Ba2NaLiAs2 (P-62m): band gap against biaxial strain in the (10-10) plane

Task: find the biaxial strain in the (10-10) plane at which the band gap of Ba2NaLiAs2 (P-62m) reaches 0.751 eV, within 0.010 eV. Calculations with PBE in VASP. Runs are available only at -3, -1.5, 0, +1.5 and +3 %.

Initial setting -3 %, result 0.549 eV.

Result of the first run is below the target. That run already sat at the limit of the range, so the search can only move one way. -1.5 % gives 0.613 eV.

From a linear fit to the last two runs, target near +1.7 %. Closest setting +1.5 % gives 0.717 eV.

A line through the last two results gives about +2.5 %. Nearest setting is +3 %, result 0.750 eV.

This is within the tolerance around the target of 0.751 eV, so the search ends here after four runs.